Runs in UPET with PET-MAD-S 1.6 are used to find the pressure at which the mean nearest-neighbour distance of SrHfO3 (cubic perovskite) comes to 2.216 Å, to within 0.002 Å. No setting other than 0, 2, 4 and 8 GPa can be run.

The first run, at 2 GPa, gives 2.219 Å.
The value so far is too high. Since pressure usually brings the atoms closer together, the next setting is 4 GPa, on the side this points to. It gives 2.211 Å.
Closest result: 2 GPa, at 2.219 Å. It is still outside the tolerance. The target of 2.216 Å falls between the results for the neighbouring settings 2 GPa and 4 GPa, and a straight line between them reaches it at about 2.7 GPa. No setting fits.